# The share of Ge replaced by Sn required for a chosen maximum zone-centre vibration frequency in GeSeS (P3m1)

We wish to determine the share of Ge replaced by Sn for which GeSeS (P3m1) has a maximum zone-centre vibration frequency of 335.1 cm⁻¹, allowing a tolerance of 2.0 cm⁻¹. Each trial is a calculation with PET-MAD-S 1.6+D3(BJ), carried out in UPET. The search is restricted to the settings at which runs can be performed, namely 0, 33.3, 66.7 and 100 %.

The calculation at 100 %, our starting point, gives 322.8 cm⁻¹.

The first run was placed at one end of the range of settings, and its result came out too low. Only settings on one side are left to try, so the search moves to 66.7 %, which gives 336.4 cm⁻¹.

The result is within the tolerance, so the target of 335.1 cm⁻¹ is met and no further runs are needed.